Calculations with the unnamed code, using LDA, are performed candidate by candidate in order to find which of 12 crystals that contain bromine has a band gap of 2.30 eV, within 0.20 eV. Each candidate's mean atomic mass is known from the outset and appears in the table that follows.

```
candidate,structure,mean atomic mass (u)
RbAuBr3,cubic perovskite,104.43
CsGeBr3,Pm-3m,89.05
LiBr,P6_3mc,43.42
Cs2AgBiBr6,Fm-3m,106.21
LiBr,zinc blende,43.42
PbBiBrO2,I4mm,105.62
TlBr,Cmcm,142.14
TlBr,CsCl type,142.14
TlBr,zinc blende,142.14
BaBr2,Pnma,99.05
KBr,CsCl type,59.50
SnBr4,P2_1/c,87.67
```

Among crystals that contain bromine, a higher mean atomic mass has generally gone together with a smaller band gap in earlier results. The search makes use of this. For TlBr (Cmcm), the first crystal calculated, the band gap is 1.63 eV. This is too low, so a crystal with a lower mean atomic mass is taken next: PbBiBrO2, whose mean atomic mass is 105.62 u. It gives 1.64 eV. The value lies below the target, and CsGeBr3, whose mean atomic mass of 89.05 u is lower, is tried next. The result is 0.13 eV. The result for CsGeBr3 has moved away from the target, contrary to the rule of thumb, so the mean atomic mass is evidently not all that matters. The search continues nonetheless. Being too low, the result points towards a lower mean atomic mass. The choice falls on LiBr (P6_3mc) (43.42 u), which gives 4.82 eV. Joining the last two results by a straight line suggests a mean atomic mass near 67.94 u. Among those left, KBr (59.50 u) is the nearest and gives 4.03 eV. The value lies above the target, and SnBr4, whose mean atomic mass of 87.67 u is higher, is tried next. The result is 2.12 eV. The target of 2.30 eV is matched to within the tolerance, and the search among the crystals stops here.